Goal: a density of 4.038 g/cm³ (within 0.008 g/cm³) for Cs2O (R-3m), to be reached by adjusting the biaxial strain in the (0001) plane. All runs used PET-OMat-S in UPET. We could run the calculations at -3, -2, -1 and 0 %, and at no other settings.

Started at -2 %. Result: 4.093 g/cm³.
Since the value was too high and stretching a crystal usually lowers its density, the setting was moved to -1 %. That run gave 4.039 g/cm³.
The run at -1 % gave 4.039 g/cm³, which met the target of 4.038 g/cm³. This took two runs.